### Target strain normal to the plane for NaTmO2 (I4_1/amd): a search over biaxial strain in the (001) plane

Using MACE with MACE-MPA-0, the search determines the biaxial strain in the (001) plane at which the strain normal to the plane of NaTmO2 (I4_1/amd) equals −2.903 %, within a tolerance of 0.300 %. The available settings are -3, -1.5, +1.5 and +3 %, and runs at any other setting are not possible.

At +1.5 %, the starting point, the result is −1.582 %.

It is known that a crystal that is stretched in a plane usually gets thinner across it. With the value so far too high, the workflow continues on the side this indicates and calculates +3 %, which yields −2.887 %.

The target is met at +3 %, with −2.887 %, and the workflow finishes after two runs.